For SnPbSe2 (R-3m), the aim was to find the thickness of a film with (11-20) faces at which the band gap reaches 0.98 eV, to within 0.04 eV. The calculations were made with HSE06 in the unnamed code. For the structures themselves, I relied on an earlier relaxation with r2SCAN. Please keep in mind that the runs are restricted to 4.3, 8.7, 13 and 17.3 Å.

A first run at 13 Å gave a value of 1.15 eV. Since the value was too high and the direction was not yet known, I made a second run at 4.3 Å, obtaining 1.83 eV. The last step went the wrong way, so the next run was on the other side, at 17.3 Å. It gave 0.98 eV. As this is within the tolerance, no further runs were needed. The search took three runs in total.